This memo tracks a search: for Ta2C (CdI2 type), what biaxial strain in the (0001) plane brings the in-plane stress to 5.175 GPa within 1.000 GPa? Each run uses PBEsol in GPAW 26.7.0. For this study, runs are limited to -2, -1, +1 and +2 %, with nothing in between.

Our first run is at +2 %. It comes out at 10.689 GPa.

So far the result is too high. We know that more stretching needs more tensile stress, so that points to −1 % as the next setting. It gives −5.939 GPa.

From the last two runs, a linear estimate lands at about +1.0 %. The closest setting we can use is +1 %. Result: 5.587 GPa.

That result is within the tolerance, which wraps up the search after three runs.